Finding the share of Ni replaced by Al that gives NiCuSb2 (P-3m1) a chosen lattice parameter c

Using LDA in CP2K, we look for the share of Ni replaced by Al at which NiCuSb2 (P-3m1) has a lattice parameter c of 5.0060 Å, give or take 0.0010 Å. In this workflow the setting can take the values 0, 11.11, 16.67 and 25 % and nothing in between.

The search begins with a run at 11.11 %, which gives 5.0201 Å. This is above the target, and one run does not show which way to go, so a second run is made at 0 %. It gives 5.0062 Å. That is close enough to 5.0060 Å to fall within the tolerance, and the search stops after two runs.